I tried to identify which of 14 films that contain cadmium has an ionisation energy matching 5.310 eV within 0.090 eV. For this I ran PBEsol calculations in VASP 6.6.1, one candidate at a time.

The table below lists the mean nearest-neighbour distance of each candidate, taken from earlier calculations.

```
candidate             crystal structure                    film  mean nearest-neighbour distance (Å)
ZnCdTeSe(11-20)                    P3m1                   4.3 Å                                 2.48
MgZnCd2O4(11-20)                   P3m1                   8.5 Å                                 2.01
Zn4CdTe2Se3(11-20)                  R3m                   4.2 Å                                 2.45
ZnCdHgS3(11-20)                    P3m1                   6.0 Å                                 2.38
Zn3CdO4(010)                         Cm                   5.0 Å                                 1.93
Na2CdSnS4(001)                    I-42m                  13.1 Å                                 2.56
Cd3Hg3TeSe2S3(10-10)               P31m                   6.4 Å                                 2.52
ZnCd2Te3(010)                      Imm2                  20.2 Å                                 2.69
Cd2SnO4(010)                       Pbam                  10.0 Å                                 2.10
CdAs2O6(11-20)                    P-31m                   4.9 Å                                 1.80
V2CdO6(010)                        C2/m                   3.6 Å                                 1.74
ZnCdTe2(11-20)                      R3m                   8.9 Å                                 2.64
Cd3Hg2Ge5N10(11-20)                   –  8 Å, Hg at the surface                                 1.91
MgZn3CdSe5(100)                    Imm2                   8.2 Å                                 2.44
```

I chose the next candidate based on earlier results for films that contain cadmium, where a larger mean nearest-neighbour distance usually comes with a lower ionisation energy. I started with Zn4CdTe2Se3(11-20), which gave 5.642 eV. The value was too high. I therefore picked Na2CdSnS4(001), with a larger mean nearest-neighbour distance of 2.56 Å, and got 6.198 eV. The result for Na2CdSnS4(001) moved away from the target, against the rule of thumb, so the mean nearest-neighbour distance is clearly not all that matters. I continued the search anyway. Since the result was above the target, I moved to a larger mean nearest-neighbour distance and tried ZnCd2Te3(010) (2.69 Å), which gave 5.147 eV. From a linear estimate based on the last two results, the target should lie near a mean nearest-neighbour distance of 2.67 Å. The closest remaining candidate was ZnCdTe2(11-20), at 2.64 Å, which gave 5.269 eV. This crystal is the one I was looking for, so the search ended there.